## Selecting from crystals that contain tin by maximum zone-centre phonon frequency without LO shift

Which of 12 crystals that contain tin has a maximum zone-centre phonon frequency without LO shift of 116.83 cm⁻¹, within 20.00 cm⁻¹? We calculate the maximum zone-centre phonon frequency without LO shift for one candidate at a time, with PET-OMAD-S in UPET. Here is the mean nearest-neighbour distance of each candidate, as known from earlier calculations.

```
candidate           mean nearest-neighbour distance (Å)
CuAu2Sn3 (P-3m1)                                  2.699
Na4AlAgSn2 (C2/m)                                 2.957
SnPbSe2 (P4/nmm)                                  2.979
LiMgSn (P6_3/mmc)                                 2.923
Ag2SnBr6 (Fm-3m)                                  2.800
Sn3Te2S (P-3m1)                                   3.014
Si2GeSn (Pmm2)                                    2.445
Cd3Sn3B2C2 (P-6m2)                                2.299
CsSn2PCl6 (P4/mmm)                                2.877
Si3Ge2SnC2 (Pm)                                   2.071
CuAu2Sn3 (Cmc2_1)                                 2.706
Na2HgSn (F-43m)                                   3.119
```

Earlier results for crystals that contain tin show that those with a larger mean nearest-neighbour distance mostly have a lower maximum zone-centre phonon frequency without LO shift. We use this to guide the choice. The first candidate is CuAu2Sn3 (P-3m1). Its maximum zone-centre phonon frequency without LO shift comes out as 211.07 cm⁻¹. We need a lower value, so we move to a larger mean nearest-neighbour distance. CsSn2PCl6 has 2.877 Å and gives 191.64 cm⁻¹. The result lies above the target. The next candidate needs a larger mean nearest-neighbour distance. We take SnPbSe2 (2.979 Å) and get 126.57 cm⁻¹. This is within the tolerance of the target, and the search stops after three runs.